**A target estimated Vickers hardness among crystals that contain antimony**

We are looking for a crystal among 11 crystals that contain antimony whose estimated Vickers hardness is 5.94 GPa to within 0.08 GPa. The estimated Vickers hardness is calculated for one candidate after another, using PET-MAD-S 1.6 in UPET. For each candidate, the formation energy is known from previous calculations. These values are collected here.

| candidate | formation energy (eV/atom) |
|---|---|
| AlGa2SbP2 (P3m1) | −0.4266 |
| Al3In3Sb4As2 (P3m1) | −0.3038 |
| In4SbAs2P (P3m1) | −0.3088 |
| AlGa2InSb4 (Ima2) | −0.2279 |
| Al4SbAsP2 (Amm2) | −0.5263 |
| Al2GaSb2As (Imm2) | −0.3237 |
| GaInBSb3 (Imm2) | 0.1213 |
| AlIn5SbAs3P2 (P1) | −0.3691 |
| In6SbAs3P2 (P3m1) | −0.3238 |
| Al8Sb4AsP3 (I-4m2) | −0.4136 |
| Ga5SbAs4 (Cm) | −0.3901 |

Our choice was guided by earlier results for crystals that contain antimony, which show that those with a higher formation energy mostly have a lower estimated Vickers hardness.

We start with Ga5SbAs4. Its estimated Vickers hardness is 5.81 GPa. Since we are below the target, we look for a lower formation energy. For AlGa2SbP2 it is −0.4266 eV/atom, and the result is 5.96 GPa. This crystal is therefore the one we set out to find, with 5.94 GPa as the target, and no further candidates needed checking.